The density of ScAgSn (P-62m) as a function of share of Ag replaced by Cd

Calculations with SevenNet-0 in SevenNet 0.13.0 were used to determine the share of Ag replaced by Cd for which ScAgSn (P-62m) reaches a density of 6.904 g/cm³, within 0.020 g/cm³. Calculations are available only at 0, 33.3, 66.7 and 100 %, so the answer is limited to these settings.

We started at 100 %, which gives 6.493 g/cm³. With the first run at an extreme setting giving too low a value, there was only one way to go, and 33.3 % was run next, giving 6.760 g/cm³. Since the value moved toward the target without reaching it, we went on to 0 %, which yields 6.899 g/cm³. The target, 6.904 g/cm³, is thus reached within the tolerance after three runs, and the search ends.

Taken together, the runs described above are shown in the table below in the sequence in which they were done.

```
share replaced (%)  density (g/cm³)
100                           6.493
33.3                          6.760
0                             6.899
```